Among 8 crystals with the rock-salt structure, I looked for one with an elastic constant C11 of 413.5 GPa within 8.0 GPa, calculating the elastic constant C11 with WC in GPAW for one candidate at a time.

Table 1 lists the mean nearest-neighbour distance of each candidate, taken from earlier calculations.

| candidate | mean nearest-neighbour distance (Å) |
|---|---|
| BaSe | 3.28 |
| PtSe | 2.61 |
| BaO | 2.76 |
| BaS | 3.18 |
| LiBr | 2.72 |
| CdO | 2.34 |
| SrTe | 3.30 |
| GaN | 2.12 |

I chose candidates using a trend seen in earlier results for crystals with the rock-salt structure: those with a larger mean nearest-neighbour distance mostly have a lower elastic constant C11. The first candidate was CdO, for which I obtained an elastic constant C11 of 217.9 GPa. The value falls short of the target. I therefore chose a candidate with a smaller mean nearest-neighbour distance, namely GaN (2.12 Å), and obtained 418.2 GPa. The crystal thus meets the criterion, and the search was complete after two runs.